## On the thickness of a film with (010) faces required for a given density of states near the Fermi level of TaNbAl6 (C2/m)

For TaNbAl6 (C2/m), the thickness of a film with (010) faces is sought at which the density of states near the Fermi level comes to 0.68 states/eV per atom, within 0.03 states/eV per atom. Each run is a calculation with PBEsol in the unnamed code. The set of settings at which calculations were possible is limited to 3.8, 5.7, 7.7 and 9.6 Å.

The search begins at 9.6 Å, where the value obtained is 0.44 states/eV per atom.
A value that is too low at an extreme setting leaves only one direction open. Accordingly, 5.7 Å was examined next, and it gave 0.69 states/eV per atom.
Since this agrees with the target of 0.68 states/eV per atom to within the tolerance, the search concludes after two runs.